There are 11 crystals of space group P4mm to choose from. We want a c-axis Drude plasma energy of 4.206 eV, with a tolerance of 0.100 eV. VASP computes one candidate at a time with r2SCAN. The volume per atom of every candidate is known from earlier calculations. It is shown below.

```
candidate  volume per atom (Å³)
TaCuRhRu                   14.2
TaAlRhRu                   14.6
TiCuRuW                    14.3
NbAlRhRu                   14.5
Ta2CuRu                    15.4
NbGaRhRu                   14.7
VIrRuGe                    13.8
NbAlRhW                    15.5
AlRhRuW                    14.0
TiCuPtW                    14.8
IrRuSiGe                   13.5
```

The choice rests on earlier results for crystals of space group P4mm. There, a larger volume per atom mostly comes with a lower c-axis Drude plasma energy.

The first calculation is for Ta2CuRu. It yields 3.155 eV.

The value falls short of the target. We pick a smaller volume per atom. TiCuPtW has 14.8 Å³ and yields 2.723 eV.

TiCuPtW breaks the rule of thumb. Its result moved away from the target. The volume per atom does not settle the matter alone. We keep searching. To raise the value, a candidate with a smaller volume per atom is taken: AlRhRuW, at 14.0 Å³. The result is 5.566 eV.

Too high. The next candidate needs a larger volume per atom. We take TaAlRhRu, at 14.6 Å³. The result is 5.199 eV.

The value is too high. We choose NbGaRhRu, whose volume per atom is larger, at 14.7 Å³. It returns 4.269 eV.

This crystal fits. The search is complete after five runs.